**A target formation energy among crystals that contain selenium**

The aim is to find, among 9 crystals that contain selenium, a crystal whose formation energy comes to -1.13 eV/atom within 0.03 eV/atom. The formation energy of one candidate at a time is calculated with LDA in CP2K.

The table below gives the mean atomic mass of each candidate, which was already known before the search began.

\begin{tabular}{lr}
\hline
candidate & mean atomic mass (u) \\
\hline
MnNiSeS (Pmc2\_1) & 56.2 \\
Cd2SeS (P3m1) & 84.0 \\
Sb2TeSe2 (R3m) & 105.8 \\
GaIn3Te2Se2 (P3m1) & 103.4 \\
InAgSe2 (P-4m2) & 95.2 \\
Al2SeS (P6\_3mc) & 41.2 \\
ZrTiSe4 (P2/m) & 75.8 \\
Mg6TeSe5 (P31m) & 55.7 \\
Cd2SeS (P4/nmm) & 84.0 \\
\hline
\end{tabular}

Earlier results for crystals that contain selenium show that those with a higher mean atomic mass mostly have a higher formation energy, and this guided the choice of candidates.

A first calculation, for Cd2SeS (P4/nmm), returns -0.51 eV/atom. Being above the target, this calls for a lower mean atomic mass. The next candidate is therefore Mg6TeSe5, whose mean atomic mass of 55.7 u leads to -1.11 eV/atom. With this the search ended, since this crystal meets the target of -1.13 eV/atom, after two runs in total.